Screening of crystals that contain cadmium for effective electron mass

The aim is to find, among 11 crystals that contain cadmium, one with an effective electron mass of 0.45 mₑ to within 0.01 mₑ. Candidates are calculated one after another using r2SCAN in VASP. The crystal structures were relaxed beforehand with PBEsol. Known from earlier calculations, the band gap of the candidates is as follows.

\begin{tabular}{lrr}
\hline
candidate & structure & band gap (eV) \\
\hline
CdSnTeS & P3m1 & 0.678 \\
MgCd2Se3 & P3m1 & 1.587 \\
Cd6Te3Se2S & Pm & 0.939 \\
Al2CdSe4 & I-4 & 2.705 \\
Cd2HgSe2S & I-4m2 & 0.531 \\
Mg2ZnCdS2O2 & Pm & 1.864 \\
CaMg2CdS4 & Cm & 3.106 \\
Cd2Si2Sb3P & C2 & 0.813 \\
MnCdSeS & Cm & 1.617 \\
CdPbTeS & P3m1 & 0.906 \\
Mg2CdPbF8 & I4/mmm & 4.318 \\
\hline
\end{tabular}

Guided by earlier results for crystals that contain cadmium, in which a larger band gap mostly came with a larger effective electron mass, the search picks its candidates accordingly. First in line is Cd6Te3Se2S. Its calculated effective electron mass is 0.10 mₑ. Since the result falls short of the target, the next candidate is Mg2ZnCdS2O2, with a larger band gap of 1.864 eV. Its result is 0.24 mₑ. A linear estimate puts the target at a band gap of about 3.252 eV. Of the remaining crystals, CaMg2CdS4 is nearest, at 3.106 eV, and it yields 0.28 mₑ. Too low a result leads to Mg2CdPbF8, a candidate with a larger band gap (4.318 eV). The calculation gives 1.89 mₑ. The search ended without a match. Based on the results gathered and the rule that guided the search, the wanted crystal was expected to have a band gap between 3.106 eV and 4.318 eV, yet none of the untried candidates fell within that range. The closest result was that of CaMg2CdS4, at 0.28 mₑ.